# Hunting for a particular band gap among crystals that contain zinc

The task is to find, among 12 crystals that contain zinc, one with a band gap of 1.639 eV, give or take 0.100 eV. Candidates are calculated one by one with PBE in SIESTA 5.4.2.

Earlier calculations already give the formation energy of each candidate, as the table below shows.

```
candidate     structure  formation energy (eV/atom)
Ti2Zn5Rh         I4/mmm                      -0.343
ZnCdSe2            P3m1                      -0.603
Zn4Cd4TeSeS6       Fmm2                      -0.661
ZnAl2O4          spinel                      -2.651
ZnIr2B2          I4/mmm                      -0.336
LuYZnOs           F-43m                      -0.336
Zn2Al3GaO8         R-3m                      -2.399
ZnRh2O4          spinel                      -0.963
ZnAl2Ga2CdO8       C2/m                      -1.938
ZnAl2Se4           Aem2                      -0.832
ZnCdNi2O4            Cm                      -0.833
Li2ZnGe            Cmcm                      -0.273
```

Looking at earlier results for crystals that contain zinc, a higher formation energy generally comes with a smaller band gap. This trend, limited to crystals that contain zinc, shapes the search. The search opens with ZnAl2O4, and the result is 3.918 eV. The last result is too high. Going to a higher formation energy means ZnCdNi2O4, with -0.833 eV/atom, and its result is 0.000 eV. That is too low, so the next candidate should have a lower formation energy: ZnAl2Ga2CdO8, with -1.938 eV/atom. It gives 1.582 eV. This crystal is the one the search set out to find.